Screening of crystals with the rock-salt structure by maximum zone-centre phonon frequency without LO shift

Target for this search: a maximum zone-centre phonon frequency without LO shift of 135.36 cm⁻¹, within 3.00 cm⁻¹, among 11 crystals with the rock-salt structure. The candidates are calculated one by one with PBE in the unnamed plane-wave code.

Earlier calculations provide the bulk modulus for every candidate, as given in the following table.

<table>
<tr><th>candidate</th><th>bulk modulus (GPa)</th></tr>
<tr><td>CsF</td><td>20.80</td></tr>
<tr><td>MgSe</td><td>60.68</td></tr>
<tr><td>KF</td><td>28.98</td></tr>
<tr><td>RbF</td><td>24.69</td></tr>
<tr><td>BaS</td><td>41.79</td></tr>
<tr><td>MgO</td><td>149.10</td></tr>
<tr><td>KCl</td><td>16.27</td></tr>
<tr><td>RbCl</td><td>14.20</td></tr>
<tr><td>YTe</td><td>62.41</td></tr>
<tr><td>BaSe</td><td>35.96</td></tr>
<tr><td>TlI</td><td>13.56</td></tr>
</table>

Among crystals with the rock-salt structure, a higher bulk modulus has in earlier results mostly gone with a higher maximum zone-centre phonon frequency without LO shift, and the selection is made accordingly.

1. The search began with MgO. Its maximum zone-centre phonon frequency without LO shift came out as 365.25 cm⁻¹.
2. Too high. Following the rule of thumb, BaS was chosen next for its lower bulk modulus of 41.79 GPa, and it gave 135.41 cm⁻¹.

This identifies the crystal in question, and no further candidates were examined.